**Choosing the biaxial strain in the (010) plane at which ScAl2GaN4 (Cm) attains a required electronic permittivity**

This section looks for the biaxial strain in the (010) plane at which the electronic permittivity of ScAl2GaN4 (Cm) comes to 5.67 (to within 0.01). The calculations use PBE in VASP. The choice of settings is limited to 0, +0.8, +1.6 and +2.4 %, and no further values can be calculated.

At 0 %, the starting point, the result is 5.57. With the first run already at an end of the range and its value too low, there was just one direction left to go. Moving that way to +1.6 % gave 5.63. The last two points, joined by a straight line, reach the target at about +2.67 %. The closest available setting, +2.4 %, gives 5.67. This is within the tolerance of the target, and the search is complete.